Adjusting the biaxial strain in the (111) plane to reach a wanted volume per atom in Mo (bcc)

Problem: at which biaxial strain in the (111) plane does the volume per atom of Mo (bcc) reach 14.969 Å³, within 0.020 Å³? We answer this with calculations using PBEsol in Quantum ESPRESSO. Only the settings -2.25, -1.5, -0.75 and 0 % are available for the calculations.

A first calculation at 0 % yields 15.279 Å³. We have a value that is too high. It is known that stretching a crystal usually gives it more volume. That points the search toward -0.75 %. With -0.75 % we obtain 15.164 Å³. The linear estimate is -2.02 %. Of the available settings, -2.25 % is nearest. It yields 14.960 Å³. We are done. The setting -2.25 % gives 14.960 Å³, which meets the target of 14.969 Å³. In total we needed three runs.